**Search over biaxial strain in the (001) plane for a chosen density of FeNi3 (C2/m)**

I want the biaxial strain in the (001) plane at which FeNi3 (C2/m) has a density of 8.552 g/cm³, to within 0.008 g/cm³. The runs are MACE-MPA-0 calculations in MACE. The settings available to me are -0.5, 0, +0.5 and +1 %, and no others.

Run 1, at 0 %, gives 8.613 g/cm³. The last result is too high, and stretching a crystal usually lowers its density. I therefore chose +0.5 % as the next setting. Result: 8.570 g/cm³. The value moved toward the target without reaching it, so I continue to +1 % and get 8.529 g/cm³. No setting reaches 8.552 g/cm³ within the tolerance. The neighbouring settings +0.5 % and +1 % give results on either side of it, but neither is close enough. The closest is +0.5 %, at 8.570 g/cm³. A straight line between the two results reaches 8.552 g/cm³ at about +0.72 %.